A target band gap among crystals that contain hafnium

We're looking through 13 crystals that contain hafnium for a band gap of 2.701 eV, with a tolerance of 0.200 eV. The band gap of each candidate is calculated with RPBE in SIESTA as we go. For the structures, we used ones already relaxed with PBEsol, a separate method from the one used here. For every candidate, we already know the mean atomic mass, listed here:

```
candidate            mean atomic mass (u)
HfTiSn2O6 (P4/mmm)                  55.98
SrHfO3 (P6_3/mmc)                   62.82
ScZr3Hf4Si4Ge4 (Cm)                 89.72
Zr3HfC4 (Pm-3m)                     62.53
ZrHfTi2O8 (Pm)                      41.12
ZrHfO4 (P2/c)                       55.62
BaSrZrHfO6 (P4mm)                   59.07
ZrHf2CN2 (C2)                       81.37
Hf2TaWO8 (Cmm2)                     70.81
Hf2NbCN2 (P-3m1)                    81.65
Hf2GeSnO8 (I-4m2)                   56.36
BaSrHf2O6 (P4/mmm)                  67.79
Ca2HfSnO6 (Pmm2)                    47.34
```

Going by earlier results for crystals that contain hafnium, those whose mean atomic mass is higher mostly have a band gap that is smaller. That steers the next pick.

1. The first candidate is ScZr3Hf4Si4Ge4, and it gives 0.000 eV.
2. This undershoots. The search turns to BaSrHf2O6, whose mean atomic mass is lower at 67.79 u. The result is 3.709 eV.
3. Drawing a straight line through these two points, the target falls near a mean atomic mass of 73.75 u. Closest among the remaining crystals is Hf2TaWO8 (70.81 u), which gives 0.000 eV.

Between 67.79 u and 70.81 u: that's the mean atomic mass the wanted crystal should have, judging by the results and the rule we followed. Unfortunately, none of the untried candidates has a mean atomic mass in that interval, so there's nothing left to pick. Of the three runs we made, the one that got nearest was for BaSrHf2O6, at 3.709 eV.